**Screening films with (110) faces by electron affinity**

The question is which of 12 films with (110) faces has an electron affinity of 3.06 eV, to within 0.10 eV. We answer it with PBE calculations in GPAW, one candidate at a time. Earlier calculations provide the band gap for every candidate, as the following table shows.

| candidate | crystal structure | film | band gap (eV) |
|---|---|---|---|
| SiSnC2(110) | I-42d | 10.1 Å | 0.53 |
| GeSe2(110) | I-42d | 6.4 Å | 1.45 |
| BP(110) | zinc blende | 8.0 Å | 0.54 |
| GaP(110) | zinc blende | 5.8 Å | 0.54 |
| SrCO3(110) | Pnma | 11.2 Å | 3.45 |
| ZnSiP2(110) | I-42d | 5.7 Å | 0.34 |
| SiGe(110) | Imm2 | 6.9 Å, H-capped | 1.18 |
| GaAlP2(110) | I-42d | 9.6 Å | 1.08 |
| BaS(110) | rock salt | 9.1 Å | 2.19 |
| Si2Sn(110) | Imma | 5.8 Å, H-capped | 2.15 |
| GaCuTe2(110) | I-42d | 4.3 Å | 1.21 |
| PbTe(110) | rock salt | 9.3 Å | 0.94 |

We rely on earlier results for films with (110) faces, in which a larger band gap mostly accompanies a smaller electron affinity, to select among the candidates.

We start with GaP(110), whose electron affinity comes out at 4.85 eV. Since the result is too high, the next candidate has a larger band gap. For Si2Sn(110) (2.15 eV), we obtain 3.08 eV. The result identifies this crystal as the one sought.